## Finding a wanted change in volume per atom among lead-doped crystals

The aim is to find, among 16 lead-doped crystals, one with a change in volume per atom of 0.8 % ± 0.1 %. Candidates are calculated one by one with SevenNet-0+D3(BJ) in SevenNet.

The table below lists the distance to the site's neighbours of each candidate from earlier calculations.

| candidate | crystal structure | defect | mean distance to neighbours (Å) |
|---|---|---|---|
| As2Te3 | R-3m | Pb-doped, cell of 35 atoms | 3.12 |
| GaInS2 | R3m | Pb-doped, cell of 28 atoms | 2.69 |
| Sc2GaInN4 | P2_1/m | Pb-doped, cell of 32 atoms | 2.35 |
| K2Al2Sb2O7 | P-3m1 | Pb-doped, cell of 26 atoms | 2.12 |
| GaInSe2 | R3m | Pb-doped, cell of 28 atoms | 2.76 |
| BiSBr | Pnma | Pb-doped, cell of 24 atoms | 2.96 |
| Ga6AsP5 | R3 | Pb-doped, cell of 24 atoms | 2.65 |
| GeS2 | P4_2/nmc | Pb-doped, cell of 54 atoms | 2.54 |
| Al3Ga2InN6 | P3m1 | Pb-doped, cell of 36 atoms | 2.23 |
| Ga4Se3S | P3m1 | Pb-doped, cell of 32 atoms | 2.72 |
| BiSb3Te4Se2 | Cm | Pb-doped, cell of 30 atoms | 3.16 |
| NaLiTaNbO6 | R3 | Pb-doped, cell of 40 atoms | 2.56 |
| InSe | P6_3/mmc | Pb-doped, cell of 32 atoms | 2.83 |
| AlN | R3m | Pb-doped, +2.25% biaxial strain in the (111) plane, cell of 32 atoms | 2.18 |
| Sc2InN3 | P-3m1 | Pb-doped, cell of 36 atoms | 2.44 |
| AlGa2AsP2 | P3m1 | Pb-doped, cell of 24 atoms | 2.64 |

Among lead-doped crystals, earlier results link a larger distance to the site's neighbours to a smaller change in volume per atom in most cases. We use this to choose.

The first candidate is Pb-doped AlGa2AsP2. Its change in volume per atom comes out at 3.7 %. Too high. Next is Pb-doped BiSb3Te4Se2, whose distance to the site's neighbours is larger at 3.16 Å. The result is 0.8 %. This crystal matches the target. No further candidates are needed.